The question addressed here is which biaxial strain in the (001) plane gives FeNi3 (Pmmn) a volume per atom of 11.284 Å³, to within 0.020 Å³. Runs are carried out with PET-OMat-S in UPET 0.3.1. The set of permitted settings is limited to 0, +1, +2 and +3 %, and any run must use one of these.

The search begins at 0 %, where the value is 10.985 Å³. The value so far is too low. Since stretching a crystal usually gives it more volume, the next setting lies on the side this indicates, and +1 % gives 11.129 Å³. Fitting a straight line to the last two results puts the target at roughly +2.1 %. The closest setting that can be used is +2 %, and it gives 11.271 Å³. With this the target of 11.284 Å³ is met to within tolerance, and no further runs are needed.